## Which biaxial strain in the (110) plane gives TiAlCo2 (P4/mmm) the wanted volume per atom

To find the biaxial strain in the (110) plane that gives TiAlCo2 (P4/mmm) a volume per atom of 12.597 Å³ within 0.020 Å³, I ran MACE-MPA-0 calculations in MACE 0.3.16. Runs are possible only at 0, +1, +2 and +3 %.

I started at +1 %, which gives 12.447 Å³. The value so far is too low. Since stretching a crystal usually gives it more volume, the next run was +2 %, which gave 12.592 Å³. That is close enough to 12.597 Å³, so no further runs are needed.